Our target is an elastic constant C11 of 443.58 GPa for ScN (rock salt), with a tolerance of 3.00 GPa. The setting we vary is the pressure, and each run uses PBEsol in Quantum ESPRESSO 7.5. In this workflow the setting can take the values 0, 1.5, 3 and 6 GPa and nothing in between.

Our first setting is 0 GPa. The result is 431.42 GPa. The first run used the setting at one end of the available range, and its result was too low. That leaves only the settings on one side, so the workflow moves on to 3 GPa, which gives 459.55 GPa. A straight line through the last two runs reaches the target at about 1.3 GPa. The nearest setting available is 1.5 GPa, which gives 445.56 GPa. This meets the target within the tolerance, and the search is complete after three runs.

The runs from this workflow are gathered in the table below, in the order of execution.

```
pressure (GPa)  C11 (GPa)
0                  431.42
3                  459.55
1.5                445.56
```